A target density among crystals that contain vanadium

Among 9 crystals that contain vanadium, the task is to identify a crystal whose density equals 7.9 g/cm³ within 0.2 g/cm³. Each candidate in turn is calculated with PBEsol in VASP 6.6.1.

The table below lists the candidates together with their mean atomic mass, which is already known.

| candidate | mean atomic mass (u) |
|---|---|
| V2ZnO6 (C2/m) | 29.25 |
| ZrVN2 (P-3m1) | 42.55 |
| BaV2Ni2O8 (R-3) | 37.28 |
| NbVMo2 (P2/m) | 83.94 |
| Rb2KVO8 (I-42m) | 32.41 |
| VMo2N (P6_3/mmc) | 64.21 |
| VGeH (P-6m2) | 41.53 |
| TaVN2 (P321) | 64.98 |
| VS2 (Pa-3) | 38.35 |

Earlier results suggest a useful rule for crystals that contain vanadium: where the mean atomic mass is higher, the density is mostly higher as well. The search followed this rule in choosing candidates.

As a starting point, TaVN2 is calculated, giving a density of 10.5 g/cm³. As this is above the target, the next candidate is ZrVN2, whose mean atomic mass of 42.55 u is lower. Its calculation yields 6.9 g/cm³. With the result too low, VMo2N is chosen next for its higher mean atomic mass of 64.21 u. It gives 8.4 g/cm³. Within the three runs that were made, no crystal reached the target. The remaining window for the mean atomic mass, bounded by 42.55 u below and 64.21 u above, follows from the results and from the rule that directed the search, and none of the untried candidates lies inside it. The nearest value obtained was that of VMo2N, 8.4 g/cm³.